Selecting crystals that contain bismuth by their mean nearest-neighbour distance

Among 13 crystals that contain bismuth, we searched for one with a mean nearest-neighbour distance of 2.843 Å to within 0.040 Å. Each candidate was calculated in turn with r2SCAN as implemented in VASP. The following table lists the mean atomic mass, which is known for every candidate.

```
candidate    structure  mean atomic mass (u)
ScGe2BiO6         Amm2                  49.5
NaBeBi        P6_3/mmc                  80.3
Ba2Ca2BiPS        I4mm                  89.5
Al2InBiP2           Cm                  73.3
BiSeI             Pnma                 138.3
Ga4BiP3          P-43m                  72.6
Bi3AsTe5Se          Cm                 141.9
AgBi3As2Te2      P-4m2                 142.5
Sr2NbBiO6       P4/mmm                  57.3
Bi3SbTe5Se          Cm                 146.6
B4BiP3            Amm2                  43.1
Al8Bi3Sb3P2       P3m1                  79.4
Bi2Se2ICl       Pmn2_1                 123.0
```

Earlier results for crystals that contain bismuth show that those with a higher mean atomic mass mostly have a larger mean nearest-neighbour distance. This trend guides the choice of candidates. The first candidate was Bi3AsTe5Se, with a mean nearest-neighbour distance of 2.936 Å. Since the value was above the target, we chose a crystal with a lower mean atomic mass. The choice was BiSeI, at 138.3 u, which gave 2.889 Å. The value was too high. The next candidate, Bi2Se2ICl, has a lower mean atomic mass of 123.0 u, and it gave 2.848 Å. The search ended with Bi2Se2ICl, which gave 2.848 Å and met the target of 2.843 Å.